At what share of K replaced by Cs does the lattice parameter b of KTlO (C2/m) reach 3.78 Å, to within 0.01 Å? We answer this with calculations using r2SCAN in the unnamed plane-wave code. Only the settings 0, 25, 50, 75 and 100 % are open to calculation, and no values in between can be tried.

The search opens with a run at 25 %, which gives 3.67 Å. Too low, then. One point says nothing about direction, so we add a run at 50 % and obtain 3.70 Å.

The last step went the right way but not far enough, so we go on to 100 %. This gives 3.78 Å. This result lies within the tolerance, which completes the search.